We calculate the lattice thermal conductivity at 300 K of 13 crystals of space group P3m1 one after the other with PBEsol in the unnamed code, until a value lies within 0.7 W/(m K) of 4.3 W/(m K). Earlier calculations already provide the Debye temperature for each candidate. These values are:

```
candidate    elastic Debye temperature (K)
Zn4Te2SeS                           253.95
Zn2Cd2TeS3                          229.88
BeCd5Te4Se2                         177.34
Ga6Sb2AsP3                          331.17
GaB2SbAs2                           442.48
Al6Sb2AsP3                          385.39
Zn3CdSeS3                           289.11
Ga5InAs6                            304.41
Ga3InSb2As2                         260.08
AlGaBiAs                            229.99
In6Sb2AsP3                          231.89
Ga2SbAs                             283.69
AlGa2SbAs2                          300.61
```

Earlier results show a trend for crystals of space group P3m1. Those whose Debye temperature is higher mostly have a higher lattice thermal conductivity at 300 K, and this guides the selection.

The first candidate is Zn3CdSeS3, with a lattice thermal conductivity at 300 K of 10.5 W/(m K). To bring the value down, Zn4Te2SeS is chosen for its lower Debye temperature of 253.95 K. It yields 7.6 W/(m K). A linear estimate from the last two results points to a Debye temperature near 213.94 K. The closest remaining candidate is Zn2Cd2TeS3, at 229.88 K, with 2.0 W/(m K). From a straight line through the last two points, the target lies at a Debye temperature of about 239.77 K, so In6Sb2AsP3, the nearest remaining candidate at 231.89 K, is next and gives 8.3 W/(m K). Since the value is above the target, the next candidate has a lower Debye temperature: AlGaBiAs at 229.99 K, giving 4.7 W/(m K). The search therefore ends: this is the crystal sought.